Finding the biaxial strain in the (100) plane that gives TaWC2 (P4/mmm) the wanted volume per atom

The goal is a volume per atom of 11.3 Å³ for TaWC2 (P4/mmm), with a tolerance of 0.1 Å³, and the setting we vary is the biaxial strain in the (100) plane. Each run is an r2SCAN calculation in VASP. We can only run the calculation at a fixed set of settings, namely 0, +1.2, +2.4 and +3.6 %.

We start at 0 % and get 10.8 Å³. The current value is too low. It is known that stretching a crystal usually gives it more volume. Following that, the next setting is +1.2 %, with a result of 10.9 Å³. That went the right way without reaching the target. Going further, to +2.4 %, gives 11.1 Å³. A linear estimate from the last two points puts the target near +3.6 %. So we go to +3.6 %, the closest available setting, and get 11.3 Å³. That is within the tolerance, so the search ends here, after four runs.